We sought the strain along [100] under uniaxial stress at which the minimum direct gap of Sn2TeSe (Pmn2_1) reaches 1.305 eV to within 0.006 eV, using r2SCANh calculations in VASP. Structural relaxation had been performed separately, using r2SCAN+rVV10, before the properties were calculated. Runs are available at 0, +0.8, +1.6 and +2.4 % and at no other settings.

The first calculation, at 0 %, gave 1.353 eV. An extreme setting was used for the first run, and its value exceeded the target. The remaining candidates therefore all lay to one side of it. Moving to +1.6 % gave 1.263 eV. From a linear estimate through the last two runs, the target should be reached at roughly +0.85 %. At +0.8 %, the closest accessible setting, the value was 1.306 eV. The result is within the tolerance, and no further runs were needed. In total the search took three runs.